The task is to find, among 10 crystals with the cubic perovskite structure that contain iodine, a crystal whose lattice parameter a is 6.223 Å, with a tolerance of 0.020 Å. Each candidate is calculated in turn using PET-OMAD-S in UPET 0.3.1.

The table below gives the mean atomic mass of each candidate, which is known in advance.

| candidate | mean atomic mass (u) |
|---|---|
| TlPbI3 | 158 |
| KCdI3 | 106 |
| CsPbI3 | 144 |
| RbPbI3 | 135 |
| KHgI3 | 124 |
| RbSnI3 | 117 |
| KGeI3 | 98 |
| RbGeI3 | 108 |
| CsSnI3 | 126 |
| CsGeI3 | 117 |

Among crystals with the cubic perovskite structure that contain iodine, a higher mean atomic mass has mostly gone together with a larger lattice parameter a in earlier results, and this is used to choose among the candidates.

The first candidate is RbSnI3, whose lattice parameter a comes out as 6.109 Å. That is too low, so the next candidate is a crystal with a higher mean atomic mass: CsSnI3, whose mean atomic mass is 126 u. It gives 6.119 Å. Since the value falls short of the target, the next candidate should have a higher mean atomic mass. This is RbPbI3, at 135 u, which yields 6.235 Å. Since this agrees with 6.223 Å, the crystal sought has been found, after three runs.